## Selecting among crystals of space group I-42d that contain arsenic a crystal with a chosen lattice parameter c

Our question is which of 10 crystals of space group I-42d that contain arsenic has a lattice parameter c equal to 10.99 Å, within a tolerance of 0.04 Å. We answer it by calculating one candidate at a time, with LDA in CP2K 2026.2.

We already know the mean atomic mass of all candidates. It is listed below.

```
candidate  mean atomic mass (u)
ZnGeAs2                   71.96
ZnSnAs2                   83.48
GaAlAs2                   61.64
MgGeAs2                   61.69
In2AsP                    83.88
Al2AsP                    39.96
ZnSiAs2                   60.83
CdSiAs2                   72.58
Ga2AsP                    61.34
CdSnAs2                   95.24
```

Among crystals of space group I-42d that contain arsenic, a higher mean atomic mass has mostly gone together with a larger lattice parameter c in earlier results. This helps us decide which candidate to try next.

1. To begin with, we calculate ZnSiAs2 and find a lattice parameter c of 10.85 Å.
2. This is too low, so we next choose a crystal with a higher mean atomic mass: MgGeAs2, whose mean atomic mass is 61.69 u. It gives 10.99 Å.

This crystal therefore meets the target of 10.99 Å, and the search is complete. It took two runs.